For PbZrO3 (Amm2), we vary the biaxial strain in the (001) plane until the mean nearest-neighbour distance matches 2.1036 Å within 0.0007 Å. All runs use CHGNet 0.3.0+D3(BJ) in the chgnet package. The available settings are limited to -1.6, -0.8, 0, +0.8 and +1.6 %.

The first run, at 0 %, gives 2.1100 Å. We know that stretching a crystal usually moves its atoms apart. As the present value is too high, the search continues with −0.8 % and obtains 2.1069 Å. From a straight line through the two most recent runs, the target lies at roughly −1.65 %. At −1.6 %, the closest available setting, we find 2.1033 Å. This satisfies the tolerance, and the search concludes.

All runs from the procedure above appear in the following table in the order we carried them out.

| strain (%) | mean nearest-neighbour distance (Å) |
|---|---|
| 0 | 2.1100 |
| −0.8 | 2.1069 |
| −1.6 | 2.1033 |